Runs with PET-OMat-S in UPET are used to find the biaxial strain in the (111) plane at which Mg2OsH6 (Fm-3m) has a volume per atom of 8.623 Å³, to within 0.030 Å³. Calculations are available only at the following settings: -1.5, 0, +1.5 and +3 %.

The first run, at −1.5 %, gives 8.096 Å³.

Because stretching a crystal usually gives it more volume, a value that is too low points the search towards 0 %, where the result is 8.275 Å³.

On a straight line through the two latest runs, the target falls at about +2.9 %. At +3 %, the nearest setting, the value is 8.625 Å³.

As this falls within the tolerance, the search is complete.